Finding the share of O replaced by S that gives BeO (P4_2/mnm) a chosen lattice parameter a

We look for the share of O replaced by S that brings the lattice parameter a of BeO (P4_2/mnm) to 4.950 Å within 0.060 Å, using HSE06 in VASP 6.6.1. Only 0, 25, 87.5 and 100 % are available as settings for the runs.

The search begins at 87.5 %, which gives 5.738 Å. The value is too high. A single run cannot show the direction, so a second run at 100 % follows and gives 5.891 Å. The linear estimate from the last two runs points to about 23 %. We run at 25 %, the closest available setting, and obtain 4.991 Å. We accept this result, since it falls within the tolerance around the target 4.950 Å. The search ends after three runs.